# Which of the crystals of space group P4/mmm has the effective hole mass we want

Here we have 12 crystals of space group P4/mmm, and we want the one whose effective hole mass is 2.693 mₑ, within 0.070 mₑ. We'll compute effective hole mass candidate by candidate with PBEsol in VASP 6.6.1.

The table below collects the minimum direct gap of the candidates, as found in earlier calculations.

```json
[
  {"candidate": "ScAlN2", "minimum direct gap (eV)": 0.58},
  {"candidate": "CsLiPb2Br6", "minimum direct gap (eV)": 1.50},
  {"candidate": "Ba3HfSn2O9", "minimum direct gap (eV)": 1.85},
  {"candidate": "CsKGe2Cl6", "minimum direct gap (eV)": 0.53},
  {"candidate": "CsNaPb2Br6", "minimum direct gap (eV)": 1.47},
  {"candidate": "SrTiAl2O6", "minimum direct gap (eV)": 0.88},
  {"candidate": "CsKPb2Br6", "minimum direct gap (eV)": 1.45},
  {"candidate": "Cs2SrV4O12", "minimum direct gap (eV)": 2.58},
  {"candidate": "CsRbPb2Br6", "minimum direct gap (eV)": 1.42},
  {"candidate": "Cs2ScAgCl6", "minimum direct gap (eV)": 2.31},
  {"candidate": "TaAlPb2O6", "minimum direct gap (eV)": 1.41},
  {"candidate": "Ti3SnPb2O9", "minimum direct gap (eV)": 1.27}
]
```

In crystals of space group P4/mmm, the trend from earlier results is that the effective hole mass is mostly larger where the minimum direct gap is larger. We'll let that guide the choice.

Our first calculation is for CsNaPb2Br6, and it gives 0.144 mₑ. This is too low. A crystal with a larger minimum direct gap is next. This is Cs2SrV4O12, with a minimum direct gap of 2.58 eV. It gives 2.703 mₑ. This one meets the target of 2.693 mₑ within the tolerance, which makes it the crystal we were after.